Target: a formation energy of 0.120 eV/atom, within 0.030 eV/atom, among 10 crystals that contain copper. Calculations are PET-MAD-S 1.6 in UPET, one candidate per run.

Here is the volume per atom of each candidate, as known from earlier work:

```
candidate   structure  volume per atom (Å³)
NbCu3Se2S2       Cmm2                21.742
Cu5W           P6_322                12.342
AlCuTe2           R3m                27.529
Cu3AsP           Cmme                16.195
CuCl         wurtzite                19.133
CuBiS2           Pnma                22.054
Na2CuSbI6        P4/m                36.570
Cu3AsSe4        I-42m                21.400
CuPtSn2         P-3m1                19.668
ZnCu2GeSe4       Aem2                21.853
```

Earlier results for crystals that contain copper show that those with a larger volume per atom mostly have a lower formation energy. I use this to choose the next candidate.

Starting with CuCl, I get a formation energy of -0.556 eV/atom.

That is too low, so next is a crystal with a smaller volume per atom: Cu5W, at 12.342 Å³. It gives 0.353 eV/atom.

Linear estimate: volume per atom about 14.083 Å³. Nearest remaining: Cu3AsP, 16.195 Å³. Result: 0.106 eV/atom.

This is within tolerance, so the search ends here after three runs.